We look for the strain along [110] under uniaxial stress that gives SiO2 (rutile) a transverse strain of 0.116 %, within 0.020 %, using r2SCAN+rVV10 calculations in VASP 6.6.1. Keep in mind that calculations are possible at -2, -1, +1 and +2 % only.

Starting at −2 %, the result is 0.229 %. So far the result is too high, and it is known that a crystal that is stretched in one direction usually shrinks across it. The search therefore continues with +1 % and obtains −0.098 %.

A straight line through the last two runs reaches the target at about −1.0 %. The nearest available setting is −1 %, which gives 0.110 %. With this, the result is within the tolerance and we stop after three runs.